We want to find the pressure at which the maximum zone-centre phonon frequency without LO shift of ScInN2 (P3m1) reaches 569.73 cm⁻¹, within 2.00 cm⁻¹. To answer this, we run calculations with PBEsol in VASP. We can only run the calculations at 0, 3, 6, 9 and 12 GPa.

We begin with a run at 0 GPa, which gives 560.09 cm⁻¹.

I start at one end of the range, and the result falls short. This leaves settings on one side only. With 6 GPa, the value becomes 576.58 cm⁻¹.

A linear estimate from the last two points puts the target at about 3.5 GPa. The closest setting available is 3 GPa, and it yields 570.31 cm⁻¹.

This meets the target of 569.73 cm⁻¹ within the tolerance, and the search finishes after three runs.